We search for the pressure that brings the density of Ga2Cu2Se3S (C2) to 5.36 g/cm³, allowing 0.01 g/cm³, using HSE06 in the unnamed code. Calculations can be done at 0, 1, 2, 3 and 4 GPa only, which sets the resolution of the answer.

At 0 GPa, the first result is 5.22 g/cm³.

So far the result is too low. It is known that pressure raises the density. This points to 2 GPa as the next setting, which yields 5.36 g/cm³.

This is within the tolerance, so the search stops here.